Finding a crystal with a wanted band gap among crystals that contain strontium

Using GPAW 26.7.0 with LDA, the band gap is calculated for one candidate at a time, to find which of 13 crystals that contain strontium has a value of 2.73 eV, within 0.10 eV.

The following table shows the formation energy of the candidates, which is known from earlier calculations.

| candidate | formation energy (eV/atom) |
|---|---|
| Sr3Ti2SnO9 (P-3m1) | -3.214 |
| SrCdCuO3 (Imm2) | -1.673 |
| SrLi2GeS4 (I-42m) | -1.379 |
| SrZn2As2 (P-3m1) | -0.668 |
| SrLaSi4 (P2/c) | -0.581 |
| Sr2PI (R-3m) | -1.621 |
| SrGa2 (P6/mmm) | -0.530 |
| BaSrTi2O6 (Fm-3m) | -3.500 |
| BaSrHfSnO6 (P4mm) | -3.146 |
| SrZr2PbO6 (Pmm2) | -3.232 |
| RbSrAu10 (P6/mmm) | -0.310 |
| Sr3CaZn2N4 (Amm2) | -0.835 |
| SrCd2As2 (P-3m1) | -0.632 |

Among crystals that contain strontium, the band gap has mostly been found to decrease as the formation energy becomes higher in earlier results, so this helped decide which candidate to try next. The first calculation is for SrZr2PbO6 and gives 3.48 eV. The value is too high. The next choice is therefore Sr3Ti2SnO9, which has a higher formation energy of -3.214 eV/atom, and its result is 2.64 eV. With this value inside the tolerance, this crystal is the one that was looked for.